# Finding the right strain along [11-20] under uniaxial stress for a chosen transverse strain in FeNi3 (R-3m)

We look for the strain along [11-20] under uniaxial stress that gives FeNi3 (R-3m) a transverse strain of 0.610 %, within 0.060 %. Each run is an EAM calculation in LAMMPS 22 Jul 2025. Runs were possible at a fixed set of settings only. These were -2, -1, +1 and +2 %.

We start at +2 %. The result is -0.647 %. It is known that a crystal that is stretched in one direction usually shrinks across it. With the value too low, the search turns to -1 %. The result there is 0.322 %. Draw a straight line through the last two points. It reaches the target near -1.9 %. At -2 %, the nearest option, the result is 0.630 %. That meets the target of 0.610 %, so the search is over.